The question addressed here is which thickness of a film with (11-20) faces gives AlBN2 (P3m1) an electron affinity of 2.78 eV, with a tolerance of 0.03 eV. The answer is obtained from PBEsol calculations in VASP. Calculations are available only at the following settings: 4.3, 5.7, 7.1 and 8.6 Å.

The first run, at 8.6 Å, gives 2.46 eV. At the extreme setting used first, the computed value is too low. The remaining settings lie on a single side, and 7.1 Å is taken next. It gives 2.54 eV. Since the previous step moved toward the target without reaching it, the setting is advanced to 4.3 Å, where the result is 3.14 eV. The target is enclosed by the runs at 4.3 Å and 7.1 Å. A calculation at 5.7 Å, which lies between them, gives 2.79 eV. The deviation from 2.78 eV is within the tolerance. The search is therefore complete after four runs.